The question is which of 12 films that contain selenium has an electron affinity of 3.99 eV, within 0.10 eV. The electron affinity is calculated with HSE06@PBE in GPAW, for one candidate at a time. The structures used here come from an earlier relaxation with PBEsol. For each candidate, the band gap is already known from earlier calculations. The following table gives these values.

```
candidate,crystal structure,film,band gap (eV)
Sn2SeS(100),Pmn2_1,8.2 Å,1.537
KNaSe(110),half-Heusler,7.7 Å,2.589
MgZnSe2(11-20),P3m1,8.2 Å,3.384
AlInSe3(11-20),R3c,6.6 Å,1.543
Bi2Se3(010),Pnma,8.2 Å,1.812
Ge2PbSe3(001),–,"9 Å, Ge at the surface",1.085
MgCd2HgSe4(010),Cm,8.6 Å,2.197
Cd3Te2Se(100),I-4m2,4.5 Å,2.506
Rb2Se(111),antifluorite,4.6 Å,2.432
ZnSe(10-10),wurtzite,3.4 Å,3.296
Te3Se2O10(001),–,"9 Å, Se at the surface",3.808
SrSe(110),rock salt,15.4 Å,2.753
```

Among films that contain selenium, the band gap and the electron affinity mostly move in opposite directions. So a larger band gap points to a smaller electron affinity. This guides the next choice.

KNaSe(110) is the first candidate. Its electron affinity is 2.01 eV. This falls short of the target. The next crystal, Ge2PbSe3(001), has a smaller band gap of 1.085 eV. Its result is 4.42 eV. On a straight line through the last two points, the target lies at a band gap of about 1.353 eV. Sn2SeS(100), with 1.537 eV, is nearest among those left. Its result is 3.91 eV. That matches the target. No further crystal needs to be checked.